Among 12 crystals that contain lanthanum, one with a mean nearest-neighbour distance of 1.9876 Å, within 0.0300 Å, is to be found. Candidates are calculated one by one with WC in SIESTA 5.4.2. The table below lists the candidates with their mean atomic mass, which is already known.

| candidate | mean atomic mass (u) |
|---|---|
| LaYN2 (R-3m) | 63.96 |
| LaMnO3 (cubic perovskite) | 48.37 |
| La2AuO4 (I4/mmm) | 76.97 |
| LaLuO3 (I4/mcm) | 72.38 |
| LaFe3Sn2 (P6/mmm) | 90.64 |
| La3TiAl2O9 (Cmmm) | 44.17 |
| LaY2ScO6 (P3m1) | 45.77 |
| Ba2LaTaO6 (C2/m) | 69.05 |
| LaYAl2O6 (Imm2) | 37.78 |
| LaGaO3 (R-3c) | 51.33 |
| LaSn2Pb (P4/mmm) | 145.88 |
| La5ScO9 (R3) | 58.90 |

We can be guided by a trend seen before in crystals that contain lanthanum: those with a higher mean atomic mass mostly have a larger mean nearest-neighbour distance. We start with LaMnO3. The calculation gives 2.0850 Å. Since the value is too high, we look for a lower mean atomic mass. La3TiAl2O9, at 44.17 u, gives 2.0453 Å. The result is above the target. The next candidate should have a lower mean atomic mass, so we take LaYAl2O6 (37.78 u) and obtain 1.9846 Å. The result fits the target of 1.9876 Å, so this is the crystal we wanted. In all, the search took three runs.